The target is a lattice parameter c of 26.9930 Å ± 0.0300 Å for Zn4SiGeSn2O12 (R3). The required pressure is found from PBE runs in the unnamed code. Calculations are available only at 0, 2.5, 5 and 10 GPa.

A first calculation at 5 GPa yields 26.8942 Å. Because pressure usually shortens the lattice parameters, a value that is too low points to 0 GPa. It gives 27.2070 Å. A straight line through the last two runs reaches the target at about 3.4 GPa. The nearest available setting, 2.5 GPa, gives 27.0466 Å. The neighbouring settings 2.5 GPa and 5 GPa bracket the target of 26.9930 Å, but neither result is within tolerance. The closest is 2.5 GPa, with 27.0466 Å. Linear interpolation between the two reaches the target at about 3.4 GPa.